# Screening crystals of three elements by minimum direct gap

Which of 12 crystals of three elements has a minimum direct gap of 1.569 eV, within 0.100 eV? We calculate the minimum direct gap for one candidate at a time, using PBEsol+D3 in GPAW. Before these calculations, the structures had been relaxed with a different method, r2SCAN. Below is the known mean atomic mass for each candidate.

```
candidate         mean atomic mass (u)
AlBAs2 (Cm)                       46.9
AlGa3P4 (Cm)                      45.0
Cs2TeCl6 (Fm-3m)                  67.3
Al2SiO5 (Pnnm)                    20.3
GaAgO2 (R-3m)                     52.4
AlGa2Sb3 (Cm)                     88.6
B2SbP (R3m)                       43.6
InAlSb2 (R3m)                     96.3
NaInSe2 (R-3m)                    73.9
CsAuBr3 (I4/mmm)                 113.9
Al2GaAs3 (P3m1)                   58.1
GaAgSe2 (I-42d)                   83.9
```

The choice was guided by earlier results for crystals of three elements. In that group, those with a higher mean atomic mass mostly have a smaller minimum direct gap.

We start with GaAgSe2. The result is 0.279 eV.

The result is below the target. The next candidate should have a lower mean atomic mass. We choose Al2GaAs3, at 58.1 u. It gives 1.114 eV.

We draw a straight line through the last two results. It meets the target at a mean atomic mass of about 44.0 u. The nearest remaining crystal is B2SbP (43.6 u). Its result is 1.555 eV.

This is within the tolerance. So this crystal is the one, found after three runs.